A screen of crystals that contain nitrogen for a chosen Young's modulus

The aim is to find, among 12 crystals that contain nitrogen, a crystal with a Young's modulus of 152.00 GPa, accepted within 20.00 GPa. Each candidate is calculated separately with PET-OMat-S, using UPET.

Earlier calculations provide the volume per atom for every candidate, as shown in the following table.

```
candidate	structure	volume per atom (Å³)
In2B2SbAsN2	R3m	16.5
HfTiPb2N4	Pmc2_1	17.3
Zr4Nb2C3N3	P3m1	12.1
Al2Ga4P3N3	Pm	15.7
Zr4HfN5	R-3m	12.0
ZnSiN2	R3m	10.8
Hf2NbVN4	Cm	11.0
VWN2	Pmm2	9.5
TaVN2	Pmm2	9.8
Ti5CN4	Immm	9.7
B7As2P3N2	Imm2	10.6
SiGe5N8	R-3m	9.9
```

In earlier results for crystals that contain nitrogen, the Young's modulus mostly falls as the volume per atom rises, so that a larger volume per atom goes with a lower Young's modulus. The candidates are chosen accordingly.

For the first candidate, TaVN2, the calculation gives 547.26 GPa. The last result exceeds the target, so HfTiPb2N4 is calculated next, with a larger volume per atom of 17.3 Å³. It gives 87.01 GPa. By a straight line through the two latest results, the target lies near a volume per atom of 16.2 Å³. So next is In2B2SbAsN2, at 16.5 Å³: 129.97 GPa. From the last two points, a straight line predicts a volume per atom of roughly 16.1 Å³. The nearest remaining crystal is Al2Ga4P3N3, with 15.7 Å³. It yields 147.34 GPa. This crystal is the one that was looked for, so the search ends here.